The aim is to find, among 12 crystals of space group C2/m that contain germanium, one with a density of 7.7 g/cm³, to within 0.2 g/cm³. Candidates are calculated one after another with PBEsol, using GPAW. Below, the candidates are listed with their known mean atomic masses.

```json
[
  {"candidate": "WMoSi2Ge2", "mean atomic mass (u)": 80},
  {"candidate": "Al4GeO8", "mean atomic mass (u)": 24},
  {"candidate": "TaMnGe4", "mean atomic mass (u)": 88},
  {"candidate": "VW2Si4Ge2", "mean atomic mass (u)": 75},
  {"candidate": "Ba2GeSnF12", "mean atomic mass (u)": 43},
  {"candidate": "SrZrCo4Ge4", "mean atomic mass (u)": 71},
  {"candidate": "NbReGe4", "mean atomic mass (u)": 95},
  {"candidate": "SiGe3O8", "mean atomic mass (u)": 31},
  {"candidate": "W2MoSi4Ge2", "mean atomic mass (u)": 80},
  {"candidate": "NbWGe4", "mean atomic mass (u)": 95},
  {"candidate": "Ge5Sn2Se7", "mean atomic mass (u)": 82},
  {"candidate": "HfSi2GeO8", "mean atomic mass (u)": 36}
]
```

For crystals of space group C2/m that contain germanium, earlier results suggest that mean atomic mass and density rise together: a higher mean atomic mass usually means a higher density. This is how the candidates are chosen. The first candidate is SiGe3O8, with a density of 5.7 g/cm³. Too low, so a higher mean atomic mass is wanted next. Ba2GeSnF12, with 43 u, gives 5.0 g/cm³. The result for Ba2GeSnF12 moved away from the target, against the rule of thumb. So mean atomic mass alone does not settle it, and the search goes on. Since the value lies below the target, we take VW2Si4Ge2, whose mean atomic mass is higher at 75 u. Its result is 9.1 g/cm³. Through the last two results a straight line suggests a mean atomic mass near 64 u. SrZrCo4Ge4, at 71 u, is the nearest of the remaining candidates and gives 7.6 g/cm³. So this crystal meets the target 7.7 g/cm³, and no further candidates need to be checked.